Finding the biaxial strain in the (0001) plane that gives AlN (wurtzite) the wanted density

At which biaxial strain in the (0001) plane does the density of AlN (wurtzite) reach 3.34 g/cm³, within 0.01 g/cm³? I ran r2SCAN+D3(BJ) calculations in the unnamed code to find out. Calculations were possible at -0.75, 0, +0.75 and +1.5 %, and at no other settings.

Starting point +1.5 %, result 3.23 g/cm³. Stretching a crystal usually lowers its density. Given that the value is too low, +0.75 % is the sensible next setting, and it gives 3.27 g/cm³.

A straight line through the last two runs reaches the target at about -0.56 %. The nearest available setting is -0.75 %, which gives 3.34 g/cm³. Good enough. The search ends here, after three runs in total.